Finding the strain along [010] under uniaxial stress at which AlGaIn2O6 (Cm) reaches a target minimum direct gap

We want a minimum direct gap of 1.70 eV for AlGaIn2O6 (Cm), within 0.01 eV. The setting to change is the strain along [010] under uniaxial stress. All runs are PBE calculations in Quantum ESPRESSO 7.5. The choice is limited to -0.8, 0, +0.8 and +1.6 %. A run at a setting in between is not possible.

We begin with 0 % and obtain 1.75 eV. Too high. With only one point, the direction is unclear. A run at −0.8 % gives 1.78 eV. A straight line through the last two runs reaches the target at about +1.33 %. The nearest available setting is +1.6 %. It gives 1.70 eV. The value matches 1.70 eV within the tolerance, and no further run is needed.